For Cd2SeS (P-4m2), the volume per atom should come to 26.72 Å³, within 0.04 Å³. Calculations with Stillinger-Weber in LAMMPS determine the biaxial strain in the (001) plane needed. Calculations are available only at the following settings: -0.75, 0, +0.75 and +1.5 %.

We start at 0 % and obtain 26.23 Å³. So far the result is too low. It is known that stretching a crystal usually gives it more volume. The search therefore continues with +0.75 % and obtains 26.47 Å³.

From the last two runs, a linear estimate gives about +1.53 %. The closest available setting, +1.5 %, yields 26.71 Å³. With this value inside the tolerance, no further runs are needed.